We look for a crystal among 13 films that contain selenium whose surface energy is 0.966 J/m², to within 0.020 J/m². Each candidate is calculated in turn with PBEsol, using SIESTA. Earlier calculations provide the mean nearest-neighbour distance for every candidate, as summarised below.

```
candidate,crystal structure,film,mean nearest-neighbour distance (Å)
Pb2SeS(11-20),R-3m,8.6 Å,2.7970
MgCdSe2(11-20),P3m1,4.3 Å,2.5549
CuSe(10-10),NiAs type,6.7 Å,2.5042
SiSe2O6(010),P2_1/c,6.5 Å,1.8010
InCuSeS(11-20),P3m1,4.0 Å,2.3448
SnPbSe2(100),P4/nmm,4.3 Å,2.8163
NiTeSe(11-20),P3m1,9.3 Å,2.3814
BaSe(001),rock salt,16.4 Å,3.2361
GaAgSe2(110),I-42d,8.6 Å,2.4495
Zn2SeS(11-20),R3m,7.8 Å,2.3292
Cd2TeSe(100),P4/nmm,4.2 Å,2.6991
PtTeSe(11-20),P3m1,3.9 Å,2.5393
GeSb2Te2Se2(10-11),R-3m,3.5 Å,2.7790
```

Earlier results for films that contain selenium show that those with a larger mean nearest-neighbour distance mostly have a lower surface energy. This guides the choice of the next candidate.

1. For Cd2TeSe(100), the first crystal calculated, the result is 0.386 J/m².
2. Since the value is too low, the next candidate is SiSe2O6(010), with a smaller mean nearest-neighbour distance of 1.8010 Å. Its result is 1.014 J/m².
3. To bring the value down, we go to a larger mean nearest-neighbour distance. The candidate Zn2SeS(11-20), at 2.3292 Å, gives 0.524 J/m².

The search was stopped after three runs. Its rule, together with the values obtained, points to a mean nearest-neighbour distance somewhere between 1.8010 Å and 2.3292 Å, and no untried candidate lies there. The closest result was the one for SiSe2O6(010), which gave 1.014 J/m².